Dependence of the mean nearest-neighbour distance of Al2AsN (Cm) on biaxial strain in the (010) plane

Aim: to find the biaxial strain in the (010) plane at which the mean nearest-neighbour distance of Al2AsN (Cm) reaches 2.063 Å, within 0.001 Å. Method: SevenNet-l3i5 calculations in SevenNet. Only the settings -1, -0.5, 0, +0.5 and +1 % are available for the calculations.

Starting at 0 %, the calculation yields 2.057 Å. At this stage the result is too low, and stretching a crystal usually moves its atoms apart. Setting +1 % is therefore run next. It gives 2.063 Å. That lies within the tolerance, and no further runs are needed.